I want the biaxial strain in the (100) plane that brings the volume per atom of MnAlFe2 (Heusler) to 10.780 Å³, within 0.020 Å³, and I find it through PBEsol calculations in VASP 6.6.1. The workflow only runs at a fixed set of settings, so I can choose among -1, 0, +1 and +2 % and no other values.

At 0 %, the first calculation yields 10.953 Å³.

So far the result has been too high. Stretching a crystal usually gives it more volume, which is why I chose −1 % for the next run. The result was 10.790 Å³. With that, the target is met and no further runs are needed.